The aim is to find the biaxial strain in the (10-10) plane at which the minimum direct gap of Li6AsP (P-6m2) reaches 1.450 eV, within 0.030 eV. This is determined by a series of PBE calculations in ABINIT. Within this study, a crystal can be evaluated at 0, +1.5, +3 and +4.5 % only.

The initial setting is +3 %. This gives 1.631 eV.

This is above the target, and a single run does not show in which direction to move. A second run is therefore made at +4.5 %, giving 1.457 eV. This is within the tolerance around the target, and no further runs are needed. The search required two runs in total.